### Screening crystals of space group Fmm2 for a target density

We look for a crystal among 11 crystals of space group Fmm2 whose density is 5.688 g/cm³, to within 0.300 g/cm³. Each candidate is calculated in turn, using PET-MAD-S 1.6 in UPET 0.3.1.

Below, the candidates are listed with their known mean atomic mass.

| candidate | mean atomic mass (u) |
|---|---|
| Cs2Au2I5Br | 137.4 |
| AlIn3Sb2P2 | 84.6 |
| CdAg2SnSe2S2 | 83.6 |
| InRh2Ge3 | 89.8 |
| SiGe2Sn | 73.0 |
| NbWMoSi6 | 60.1 |
| Ga3InSb2As2 | 89.7 |
| ZrTa2NbSi2 | 100.4 |
| PtRu7 | 112.8 |
| ZrHfIn3Au3 | 150.6 |
| Si9GeSn2 | 46.9 |

For crystals of space group Fmm2, earlier results link the mean atomic mass and the density. Where the mean atomic mass is higher, the density is mostly higher. This guides the selection.

We start with InRh2Ge3. The calculation gives 8.945 g/cm³.

The target is lower than this result. A candidate with a lower mean atomic mass is therefore chosen. SiGe2Sn, at 73.0 u, gives 4.591 g/cm³.

A straight line through the last two results puts the target at a mean atomic mass of about 77.2 u. Of the crystals left, CdAg2SnSe2S2 comes nearest with 83.6 u, and it gives 5.293 g/cm³.

The target is estimated at a mean atomic mass of about 89.6 u by a straight line through the last two points, and Ga3InSb2As2, with 89.7 u, is the closest remaining choice. It gives 5.484 g/cm³.

The tolerance is met by this crystal. The search took four runs in total.